### Which of the crystals that contain indium has the required minimum direct gap?

Which of 11 crystals that contain indium has a minimum direct gap of 1.11 eV, to within 0.03 eV? The minimum direct gap is calculated with HSEsol in VASP 6.6.1, one candidate at a time. The crystal structures had been relaxed beforehand with PBE+D3(BJ).

The mean atomic mass of each candidate is already known and is given in the table below.

| candidate | structure | mean atomic mass (u) |
|---|---|---|
| In2SeS | P-3m1 | 85 |
| InSe | P-6m2 | 97 |
| GaInSe2 | P-3m1 | 86 |
| Ga2In2Se3S | P3m1 | 80 |
| GaInS2 | P6_3mc | 62 |
| Ga3InSe2S2 | P3m1 | 68 |
| GaInTe2 | P6_3mc | 110 |
| GaInS2 | P-6m2 | 62 |
| GaInSe2 | P6_3mc | 86 |
| GaIn3Se4 | Pm | 91 |
| AlInSe3 | Cm | 76 |

Previous results for crystals that contain indium suggest that a higher mean atomic mass generally accompanies a smaller minimum direct gap. The choice of candidate is guided by this.

1. Take AlInSe3 first. Its calculated minimum direct gap is 2.01 eV.
2. Too high, so a higher mean atomic mass is wanted. We take GaInTe2 (110 u), which yields 0.74 eV.
3. Drawing a straight line through the two most recent results, we expect the target near a mean atomic mass of 100 u. The closest remaining candidate is InSe, at 97 u, which yields 0.96 eV.
4. That is too low, so we turn to a crystal with a lower mean atomic mass: GaIn3Se4, whose mean atomic mass is 91 u. It gives 0.99 eV.
5. To bring the value up, we move to GaInSe2 (P-3m1), whose mean atomic mass of 86 u is lower. Its result is 1.12 eV.

So this is the crystal we were seeking, and no further candidates need be examined.